At which strain along [001] under uniaxial stress does the band gap of BaO2 (I4/mmm) reach 2.052 eV, within 0.005 eV? Calculations with WC in FLEUR answer this. Before these calculations, the crystal structures had been relaxed with HSE06. Calculations are available only at the following settings: -3, -2, -1 and 0 %.

Starting at 0 %, the run gives 2.087 eV. Starting at an extreme setting gave a value above the target. The remaining candidates therefore all lie on one side, and −2 % is tried next. The result is 2.017 eV. From the last two runs, a linear estimate gives about −1.0 %. The closest available setting, −1 %, yields 2.053 eV. The search is complete, since the result now meets the target of 2.052 eV within the tolerance. It used three runs.

The following table summarises each of these runs in the order in which they were made.

```
strain (%)  band gap (eV)
0                   2.087
−2                  2.017
−1                  2.053
```